**Finding the pressure that gives LiSiBO4 (I-4) a chosen c-axis lattice thermal conductivity at 300 K**

We look for the pressure at which the c-axis lattice thermal conductivity at 300 K of LiSiBO4 (I-4) reaches 24 W/(m K) within 2 W/(m K), and answer this with PET-OMat-S calculations in UPET. The available settings are 0, 5, 10 and 15 GPa, and no others.

We start at 5 GPa and obtain 29 W/(m K).
To find the direction from a value that is too high, we add a run at 10 GPa, which yields 35 W/(m K).
A straight line through the last two runs reaches the target at about 0.8 GPa. The nearest available setting is 0 GPa, and it gives 21 W/(m K).
No available setting meets the target. The neighbours 0 GPa and 5 GPa bracket 24 W/(m K), yet both miss it by more than the tolerance. 0 GPa comes closest, at 21 W/(m K), and linear interpolation places the target near 1.9 GPa.